The aim of this part of the work was to locate the pressure for which the change in volume per atom of CF4 (C2/c) equals -17.336 % within a tolerance of 0.600 %. The calculations were carried out with r2SCAN+D3(BJ) in the unnamed plane-wave code. Since runs are possible only at 1, 2, 3 and 4 GPa, the answer is restricted to these values.

The search started from 1 GPa, which gives a value of -9.116 %. With the first run at the edge of the range giving too high a value, the search could continue in one direction only, and the run at 2 GPa then gave -14.114 %.

Drawing a straight line through the last two points suggests that the target is reached at roughly 2.6 GPa. At the nearest available setting, 3 GPa, the calculation yields -17.587 %. The result is thus within the tolerance, and the search concluded after three runs in total.